At which pressure does the density of SrPbAsI (Pmm2) reach 5.031 g/cm³, to within 0.020 g/cm³? Calculations with PBEsol in Quantum ESPRESSO 7.5 can answer that. The search is confined to 0, 0.5, 1, 1.5 and 2 GPa, as these are the only settings at which runs can be made.

At 0 GPa, the starting point, the result is 4.616 g/cm³. It is well established that pressure raises the density. Given that the current value is too low, 0.5 GPa is the natural next choice, and it yields 4.737 g/cm³. By a linear estimate from the last two runs, the target lies near 1.71 GPa. The run at 1.5 GPa, the nearest setting available, gives 4.947 g/cm³. Drawing a straight line through the last two results points to roughly 1.90 GPa. The closest setting on offer, 2 GPa, yields 5.045 g/cm³. That is within the tolerance, so the search ends after four runs.

The table that follows gathers every run in this search, from first to last.

| pressure (GPa) | density (g/cm³) |
|---|---|
| 0 | 4.616 |
| 0.5 | 4.737 |
| 1.5 | 4.947 |
| 2 | 5.045 |